We sought, among 16 crystals of space group Pmmm that contain indium, one with a mean nearest-neighbour distance of 2.726 Å, within 0.050 Å. The mean nearest-neighbour distance was calculated for one candidate at a time, using PBE in VASP. The table below lists the known mean atomic mass of each candidate.

| candidate | mean atomic mass (u) |
|---|---|
| AlInBi2 | 139.94 |
| Al3In | 48.94 |
| AlIn3AsN3 | 61.05 |
| ScAlIn2N4 | 44.70 |
| ScGa2InN4 | 44.41 |
| Na2In3SnPb2 | 115.44 |
| Sc4AlInRu2 | 65.47 |
| In2Pt10SeC | 162.24 |
| InGeB4 | 38.45 |
| Sc3InN4 | 38.21 |
| Sc4GaInN6 | 37.37 |
| CaZrIn10Rh2 | 106.09 |
| Na2In3Pb3 | 126.50 |
| Sr2InCu3O7 | 45.59 |
| ZnInCuSb2 | 97.45 |
| LiY2Zn8In | 68.55 |

Earlier results for crystals of space group Pmmm that contain indium show that those with a higher mean atomic mass mostly have a larger mean nearest-neighbour distance, and this trend guided the choice of candidates.

The first candidate, ScGa2InN4, gives a mean nearest-neighbour distance of 2.216 Å.

Being too low, the value calls for a higher mean atomic mass. For ZnInCuSb2, with 97.45 u, the result is 2.768 Å.

With this result within the tolerance, the crystal meets the target of 2.726 Å, and no further candidates were examined.